Thickness of a film with (001) faces needed for the target density of states near the Fermi level of Sr2AuC (Cmcm)

The task is to find the thickness of a film with (001) faces giving Sr2AuC (Cmcm) a density of states near the Fermi level of 0.987 states/eV per atom, to within 0.030 states/eV per atom. Runs are done with PBEsol in VASP 6.6.1. At present, runs can be done only at 5, 7.5, 10 and 12.5 Å.

Run 1 at 5 Å gives 1.469 states/eV per atom. Result of the first run: too high, at the end of the range of settings. The search therefore continues on the one remaining side, with 7.5 Å, which gives 1.273 states/eV per atom.

The last step moved toward the target without reaching it. At 12.5 Å, further on, the result is 0.883 states/eV per atom. The target is bracketed by 7.5 Å and 12.5 Å. At 10 Å, between them, the result is 0.990 states/eV per atom. The target, 0.987 states/eV per atom, is met within tolerance. Search complete.

Runs to date, in order of execution:

| thickness (Å) | DOS within 0.2 eV of the Fermi level (states/eV per atom) |
|---|---|
| 5 | 1.469 |
| 7.5 | 1.273 |
| 12.5 | 0.883 |
| 10 | 0.990 |